CdS (zinc blende): which share of S replaced by Te gives a volume per atom of 24.823 Å³, to within 0.500 Å³? Calculations with Stillinger-Weber in LAMMPS should answer this. Calculations are limited to the settings 0, 25, 50, 75 and 100 %.

Began at 50 % and got 29.128 Å³. The value is too high, but a single run gives no direction. Tried 0 % next and got 24.833 Å³. That meets the target of 24.823 Å³ within tolerance. No further runs needed.